Which of 12 crystals that contain tin has a mean nearest-neighbour distance of 2.9435 Å, within 0.0500 Å? This is found by calculations with MACE-MPA-0 in MACE 0.3.16, one candidate at a time. For each candidate, the mean atomic mass is known in advance. The values are as follows.

<table>
<tr><th>candidate</th><th>mean atomic mass (u)</th></tr>
<tr><td>HfGeSn2O8 (P-4m2)</td><td>51.4</td></tr>
<tr><td>Ge3Sn2Se5 (C2/m)</td><td>85.0</td></tr>
<tr><td>Sr3SnSe (P3m1)</td><td>92.1</td></tr>
<tr><td>Ge3SnSe2S2 (Imm2)</td><td>69.8</td></tr>
<tr><td>SnPb5Se6 (C2/m)</td><td>135.7</td></tr>
<tr><td>Ag3Sn (Imm2)</td><td>110.6</td></tr>
<tr><td>HfSnPbC (P3m1)</td><td>129.1</td></tr>
<tr><td>HfSiSn2O8 (Cmmm)</td><td>47.7</td></tr>
<tr><td>HfGeSnC (P3m1)</td><td>95.5</td></tr>
<tr><td>AuSn4 (I4_1/a)</td><td>134.4</td></tr>
<tr><td>TiCuSn (P6_3mc)</td><td>76.7</td></tr>
<tr><td>NiAuSn (I4/mmm)</td><td>124.8</td></tr>
</table>

Earlier results are available for crystals that contain tin. They show that those with a higher mean atomic mass mostly have a larger mean nearest-neighbour distance, and the candidates are chosen accordingly.

The first choice is HfGeSnC, with a result of 2.2705 Å. The result is too low. A higher mean atomic mass is therefore sought. SnPb5Se6 is chosen (135.7 u), and it gives 3.0737 Å. A linear estimate points to a mean atomic mass of about 129.2 u. Among the remaining crystals, HfSnPbC is closest (129.1 u). For it, 2.4523 Å is found. By a linear estimate, a mean atomic mass of about 134.3 u is needed. The closest remaining candidate is AuSn4 (134.4 u). The result is 2.9269 Å. The crystal sought has therefore been found.